Matching a required minimum direct gap within a set of crystals that contain phosphorus

Calculations with AM05 in Quantum ESPRESSO are used to find which of 10 crystals that contain phosphorus has a minimum direct gap of 0.64 eV, within 0.07 eV. They are made for one candidate at a time. Before any calculation, we have the mean atomic mass of each candidate, as listed below.

\begin{tabular}{lrr}
\hline
candidate & structure & mean atomic mass (u) \\
\hline
CaLiP & P-62m & 26 \\
GaP & wurtzite & 50 \\
BP & wurtzite & 21 \\
VFeP & half-Heusler & 46 \\
GaP & zinc blende & 50 \\
In3AsP2 & I-4m2 & 80 \\
InPS4 & I-4 & 46 \\
Al2GaP3 & Imm2 & 36 \\
B3PN2 & I-4m2 & 15 \\
Ga4As3P & P-4m2 & 67 \\
\hline
\end{tabular}

For crystals that contain phosphorus, previous results indicate that the mean atomic mass and the minimum direct gap tend to move in opposite directions, those with a higher mean atomic mass mostly having a smaller minimum direct gap. We use this to pick candidates.

For GaP (zinc blende), the first candidate, the calculation gives a minimum direct gap of 1.76 eV. This is too high, so the next candidate should have a higher mean atomic mass: In3AsP2, with a mean atomic mass of 80 u. It gives 0.21 eV. Joining the last two results by a straight line, we expect the target at a mean atomic mass of about 72 u. Among those left, Ga4As3P (67 u) is nearest and gives 0.74 eV. At this point the search ends without a match. The results so far, together with the rule that guided the search, indicate that the crystal we want should have a mean atomic mass between 67 u and 80 u. None of the untried candidates falls in that range. The closest result came from Ga4As3P, at 0.74 eV.